# Finding the pressure that gives KScHf2O6 (Amm2) a chosen band gap

The target is a band gap of 3.54 eV for KScHf2O6 (Amm2), with a tolerance of 0.01 eV. We vary the pressure and calculate each setting with PBE in VASP. Keep in mind that calculations can be run only at 0, 5, 10 and 15 GPa, so the answer has to be one of these settings.

We start at 5 GPa and obtain 3.45 eV. The result lies below the target, but a single run says nothing about the direction. A second run at 0 GPa gives 3.41 eV.

The last two points, joined by a straight line, suggest about 16.2 GPa. We take the nearest available setting, 15 GPa, which gives 3.54 eV. Since this is within the tolerance, we stop here.